The aim is to find, among 11 sulfur-doped crystals that contain selenium, a crystal whose substitution energy is −0.43 eV to within 0.02 eV. Candidates are calculated one after another using r2SCAN+D3(BJ) in VASP.

Values of the distance to the site's neighbours, known from earlier calculations, are listed for all candidates below.

| candidate | crystal structure | defect | mean distance to neighbours (Å) |
|---|---|---|---|
| BiSbTeSe2 | Cm | S-doped, cell of 30 atoms | 2.7264 |
| SnSe2 | CdI2 type | S-doped, cell of 27 atoms | 2.6016 |
| Sb4Te5Se | R3m | S-doped, cell of 40 atoms | 2.7047 |
| BiSe | P-3m1 | S-doped, cell of 36 atoms | 2.7642 |
| HfTaSe4 | P-3m1 | S-doped, cell of 24 atoms | 2.5121 |
| W3MoSe8 | P-6m2 | S-doped, cell of 36 atoms | 2.4070 |
| NbW2MoSe8 | Pmm2 | S-doped, cell of 24 atoms | 2.4160 |
| AlSe | P-6m2 | S-doped, cell of 32 atoms | 2.3316 |
| TiPtTe2Se2 | Pm | S-doped, cell of 24 atoms | 2.4244 |
| MoSe2 | R3m | S-doped, cell of 36 atoms | 2.4033 |
| HfTiSe4 | P-3m1 | S-doped, cell of 24 atoms | 2.4428 |

In earlier results for sulfur-doped crystals that contain selenium, the distance to the site's neighbours and the substitution energy mostly rise together, so that a larger distance to the site's neighbours tends to accompany a higher substitution energy. This informs the choice of candidate.

The first candidate is S-doped TiPtTe2Se2, with a substitution energy of −0.31 eV.

The result is too high, so a crystal with a smaller distance to the site's neighbours is taken next: S-doped AlSe, with a distance to the site's neighbours of 2.3316 Å. It gives −0.43 eV.

With this result inside the tolerance, the crystal is identified and the search stops.